**Looking through films that contain chlorine for the electron affinity we are after**

The search runs over 13 films that contain chlorine. The target electron affinity is 3.408 eV, within 0.100 eV. One candidate at a time gets a PBE calculation in SIESTA. We start from what earlier calculations give us. That is the mean nearest-neighbour distance of every candidate, listed below.

| candidate | crystal structure | film | mean nearest-neighbour distance (Å) |
|---|---|---|---|
| InAuCl2(001) | – | 9 Å, Au at the surface | 2.4712 |
| Cd2PCl(11-20) | P3m1 | 4.3 Å | 2.4992 |
| SrCl2(110) | fluorite | 7.3 Å | 2.9861 |
| BaCl2(010) | Pnma | 7.1 Å | 3.0332 |
| Na2MnCl4(010) | Pbam | 12.0 Å | 2.5943 |
| InCl(001) | – | 9 Å, In at the surface | 2.8711 |
| Na5Br4Cl(100) | I4/mmm | 4.2 Å | 2.7891 |
| Na2BrCl(11-20) | R-3m | 10.4 Å | 2.8228 |
| KClO3(100) | Pnma | 6.9 Å | 1.8045 |
| CsCl(001) | rock salt | 10.6 Å | 3.4923 |
| Li3Al3Cl2F10(110) | – | 9 Å, Cl at the surface | 1.7958 |
| InAgCl2(001) | – | 9 Å, Ag at the surface | 2.6897 |
| CsNaCl2(11-20) | R-3m | 6.7 Å | 2.9447 |

For films that contain chlorine, a larger mean nearest-neighbour distance mostly goes with a smaller electron affinity. That is what earlier results show. So it guides which candidate we pick. The search begins with InAuCl2(001). Its electron affinity is 3.836 eV. The value is above the target. Next comes a crystal with a larger mean nearest-neighbour distance: Na2MnCl4(010), at 2.5943 Å. Its result is 3.457 eV. That is close enough to the target. This crystal is the one, and it took two runs to find.